We search 15 crystals of space group Pm for a band gap of 2.205 eV, within 0.090 eV, running AM05 in SIESTA 5.4.2 for one candidate at a time. The table below lists the formation energy for each candidate, taken from earlier calculations.

| candidate | formation energy (eV/atom) |
|---|---|
| Rb2Se2SN2O3 | -0.5511 |
| ZnCd3S4 | -0.6319 |
| MgZn5Cd2O8 | -1.5468 |
| BaSrZrTiO6 | -3.3325 |
| MgZn6CdO8 | -1.5083 |
| CoNi3SiGe3 | -0.3926 |
| CoPt3SiGe3 | -0.4727 |
| CoPd3SiGe3 | -0.4517 |
| SiGe3Sn2N8 | -0.1130 |
| Mg2Zn2Te2SeS | -0.7055 |
| MgZn3O4 | -1.7240 |
| SiGe10Sn4C | 0.2505 |
| ScAlB2N4 | -1.2160 |
| In4Sb2AsP | -0.1266 |
| Zn3CdO4 | -1.2999 |

Earlier results for crystals of space group Pm show that those with a higher formation energy mostly have a smaller band gap. We use this to guide the choice.

The calculation for ZnCd3S4, our first candidate, gives a band gap of 1.454 eV. Because the result is too low, MgZn6CdO8 is calculated next. Its formation energy of -1.5083 eV/atom is lower, and it yields 0.826 eV. With MgZn6CdO8, the value moved the wrong way despite the guide, which shows that the formation energy does not decide everything. We carry on. Because the result is too low, BaSrZrTiO6 is calculated next. Its formation energy of -3.3325 eV/atom is lower, and it yields 2.241 eV. The value is within the tolerance, so the search ends with this crystal after three runs.